## Locating a target linear thermal expansion coefficient at 300 K among crystals of space group P-4m2 that contain sulfur

We want to find, among 9 crystals of space group P-4m2 that contain sulfur, one whose linear thermal expansion coefficient at 300 K is 7.1 ×10⁻⁶/K to within 0.1 ×10⁻⁶/K. Each candidate is calculated in turn with PBEsol in VASP.

For each candidate the formation energy is already known from earlier calculations. These values are collected below.

```
candidate  formation energy (eV/atom)
Zn4Se3S                         −0.70
ZnHgS2                          −0.48
ZnCd2HgS4                       −0.54
Cd4Se3S                         −0.57
Cd2SeS                          −0.58
Cd3HgS4                         −0.51
Zn2SeS                          −0.73
Hf2SiGeS2                       −1.21
Cd2TeS                          −0.46
```

In earlier results for crystals of space group P-4m2 that contain sulfur, the formation energy and the linear thermal expansion coefficient at 300 K mostly move in opposite directions, those with a higher formation energy having a smaller linear thermal expansion coefficient at 300 K. We follow this trend in choosing. For ZnCd2HgS4, the first candidate, the result is 4.2 ×10⁻⁶/K. That falls short, so a crystal with a lower formation energy is next. For Zn4Se3S, with a formation energy of −0.70 eV/atom, we find 7.1 ×10⁻⁶/K. That settles the search: this crystal is the one that was looked for.